## Candidates from crystals with the cubic perovskite structure with a required band gap

This search goes through 10 crystals with the cubic perovskite structure to find one with a band gap of 4.82 eV within 0.20 eV. The calculations use PBEsol0 in PySCF, one crystal at a time. Structural relaxation had been done separately, with PBEsol, prior to the calculations reported here. Known values of the mean atomic mass for the candidates are collected in this table.

| candidate | mean atomic mass (u) |
|---|---|
| CsCdF3 | 60.46 |
| BaTiO3 | 46.64 |
| CsSnI3 | 126.46 |
| PbTiO3 | 60.61 |
| CsCaH3 | 35.20 |
| SrTiO3 | 36.70 |
| CsCaF3 | 46.00 |
| CsPbI3 | 144.16 |
| RbCdF3 | 50.97 |
| CsGeI3 | 117.25 |

Earlier results for crystals with the cubic perovskite structure show that those with a higher mean atomic mass mostly have a smaller band gap. This guides the choice of the next candidate.

A first calculation, for CsPbI3, yields 2.34 eV. This is too low, so a crystal with a lower mean atomic mass is next: CsGeI3, whose mean atomic mass is 117.25 u. It gives 1.52 eV. For CsGeI3 the value moved the wrong way, which shows that the mean atomic mass is not the only factor. The search continues from here. Since the value is too low, the next candidate is PbTiO3, with a lower mean atomic mass of 60.61 u. Its result is 3.37 eV. The result lies below the target. We therefore move to a lower mean atomic mass and calculate SrTiO3 (36.70 u), which yields 3.94 eV. Since the value is too low, the next candidate is CsCaH3, with a lower mean atomic mass of 35.20 u. Its result is 4.75 eV. It matches the target of 4.82 eV within the tolerance, and the search stops after five runs.